The question here is which strain along [001] under uniaxial stress gives Ta2W2Si5Ge3 (Pm) a volume per atom of 14.849 Å³, to within 0.020 Å³. Calculations with r2SCAN, run in GPAW 26.7.0, are used to answer it. The possible settings for a run are limited to 0, +1.2, +2.4 and +3.6 %, so the answer has to be found among these values.

Starting at 0 %, the result is 14.579 Å³. The value so far is too low. Since stretching a crystal usually gives it more volume, the next run moves to +2.4 %, which gives 14.840 Å³. The deviation from the target is now within the tolerance. The search therefore ends after two runs.